Sought here is the biaxial strain in its plane that gives SnSeS (single layer) a film height of 3.14 Å within 0.01 Å. The values come from rev-vdW-DF2 in CP2K 2026.2. Sampling is restricted to -1.2, 0, +1.2 and +2.4 %, with nothing in between.

Starting at 0 % yields 3.11 Å. With the value below target and no direction yet known, a run at +2.4 % follows and yields 3.05 Å. Drawing a straight line through the last two points puts the target near -1.2 %, so -1.2 % comes next and gives 3.14 Å. This falls within the tolerance, so the search for 3.14 Å ends with three runs.

Run log, in chronological order:

\begin{tabular}{lr}
\hline
strain (\%) & height (Å) \\
\hline
0 & 3.11 \\
2.4 & 3.05 \\
-1.2 & 3.14 \\
\hline
\end{tabular}